Finding the share of Zr replaced by Sc at which ZrB2 (P6/mmm) attains a chosen transverse speed of sound

Using PBEsol in Quantum ESPRESSO, I searched for the share of Zr replaced by Sc at which the calculated transverse speed of sound of ZrB2 (P6/mmm) equals 7.4 km/s to within 0.1 km/s. Calculations can be carried out only at the following settings: 0, 33.3, 66.7 and 100 %.

The first run, at 33.3 %, gave 6.6 km/s. With the result below the target and no direction yet known, I tried 0 % next, which gave 6.2 km/s. A straight line through the last two runs reaches the target at about 100 %. The nearest available setting is 100 %, which gave 7.4 km/s. The result agrees with the target within the tolerance, and the search was complete after three runs.